At which biaxial strain in the (0001) plane does the strain normal to the plane of Ga3In2As5 (R3m) reach 0.80 %, within 0.10 %? We answer this with GFN1-xTB calculations in tblite 0.8.0. Only the settings -2, -1, +1 and +2 % are available for runs.

We start at +2 % and get -1.42 %. Because a crystal that is stretched in a plane usually gets thinner across it, a value that is too low points to -1 %. That run gives 0.74 %. The result is within the tolerance, so no more runs are needed. The search took two runs.